A screen of point defects in crystals that contain indium for a chosen defect formation energy

Among 13 point defects in crystals that contain indium, we searched for one with a defect formation energy of 2.331 eV, within 0.200 eV, calculating the defect formation energy with PBEsol in the unnamed code for one candidate at a time.

For each candidate, the maximum shift of a host atom had been obtained in earlier calculations. These values are shown below.

| candidate | crystal structure | defect | max. shift of a host atom (Å) |
|---|---|---|---|
| In3Cu8Sn | R3m | Cu vacancy (site 4 of 4), cell of 35 atoms | 0.07 |
| In4SbAsP2 | Pmm2 | As-on-P antisite, cell of 32 atoms | 0.07 |
| Ga4In3Sb6As | Cm | As-on-Ga antisite (site 1 of 4), cell of 28 atoms | 0.15 |
| Sc3AlIn2N6 | P31m | Al-on-In antisite, cell of 36 atoms | 0.22 |
| Zr2InC | P6_3/mmc | B interstitial, cell of 33 atoms | 0.14 |
| InCu3O2 | R-3m | O vacancy, cell of 23 atoms | 1.13 |
| ZnIn2Se4 | I-4 | In vacancy (site 2 of 2), −1% biaxial strain in the (001) plane, cell of 34 atoms | 0.88 |
| In2O3 | Ia-3 | O interstitial, cell of 41 atoms | 1.00 |
| Cr4InAgSe8 | F-43m | Se vacancy (next to 3 Cr and 1 In), cell of 27 atoms | 0.81 |
| Li2In2SeS3 | C2 | Se-on-S antisite (site 2 of 2), cell of 48 atoms | 0.15 |
| AlGa2InSb4 | Pmm2 | Ga vacancy (site 2 of 2), −1.6% biaxial strain in the (001) plane, cell of 31 atoms | 0.48 |
| ScInCS | P3m1 | In vacancy, cell of 35 atoms | 1.11 |
| Sc3Zn2InO8 | Cm | Zn vacancy (site 1 of 2), cell of 27 atoms | 0.30 |

Previous results on point defects in crystals that contain indium showed the maximum shift of a host atom and the defect formation energy mostly rising together, those with a larger maximum shift of a host atom having a higher defect formation energy. This guided the search. First, 1.843 eV was obtained for the Ga vacancy in AlGa2InSb4. Since the value fell short of the target, the next candidate was chosen with a larger maximum shift of a host atom. The calculation for the Se vacancy in Cr4InAgSe8 (0.81 Å) yielded 2.246 eV. The search among crystals ended here, as this candidate matched the target within the tolerance.